The density of Ti (hcp) as a function of biaxial strain in the (0001) plane

The question addressed is which biaxial strain in the (0001) plane brings the density of Ti (hcp) to 4.791 g/cm³, within 0.009 g/cm³. Answers are obtained from AM05 calculations carried out in VASP 6.6.1. Within this study, a crystal can be evaluated at -1.6, -0.8, 0, +0.8 and +1.6 % only.

The first run, at 0 %, gives 4.746 g/cm³.

The result up to this point is too low. Given that stretching a crystal usually lowers its density, the setting -0.8 % is examined next. It gives 4.789 g/cm³. This is within the tolerance around the target, and no further runs are needed. The search required two runs in total.